### The biaxial strain in the (0001) plane needed for a chosen minimum direct gap in Al2O3 (R-3c)

Target: a minimum direct gap of 5.31 eV for Al2O3 (R-3c), with a tolerance of 0.07 eV. We vary the biaxial strain in the (0001) plane and calculate each case with PBEsol in FLEUR. Before these calculations, the structures had been relaxed with PBE. The available runs are at -3, -1.5, 0, +1.5 and +3 % only.

We start at 0 % and get 5.76 eV.

That is too high. One run does not tell us which way to go, so we try +1.5 % next and get 5.32 eV. The result matches 5.31 eV within the tolerance, which ends the search after two runs.